For AlRu3W3Si2 (P-62m), the question is at which pressure the lattice parameter c reaches 3.8429 Å, within 0.0030 Å. Calculations with PET-OMat-S in UPET 0.3.1 answer it one run at a time. Only the following settings can be computed: 0, 2, 4 and 8 GPa.

The search opens at 0 GPa, with a result of 3.8979 Å.
It is known that pressure usually shortens the lattice parameters. Because the result obtained so far is too high, the next run uses 4 GPa, and it yields 3.8692 Å.
If the result changed in a straight line, the target would lie at about 7.7 GPa. The run at 8 GPa, the nearest available setting, gives 3.8427 Å.
With this, the target of 3.8429 Å is met within the tolerance, and no further runs are needed.